## Finding the thickness of a hydrogen-capped film with (11-20) faces that sets the electron affinity of SiGe3 (R3m)

Goal: find the thickness of a hydrogen-capped film with (11-20) faces that gives SiGe3 (R3m) an electron affinity of 3.043 eV, to within 0.030 eV. Each run is an r2SCAN calculation in GPAW 26.7.0. We can only run the calculations at 4, 6, 7.9 and 9.9 Å.

A first calculation at 9.9 Å returns 3.322 eV. After a first run at the end of the range that came out too high, only one direction is left. 6 Å gives 3.043 eV. That matches 3.043 eV within the tolerance, and the search is done.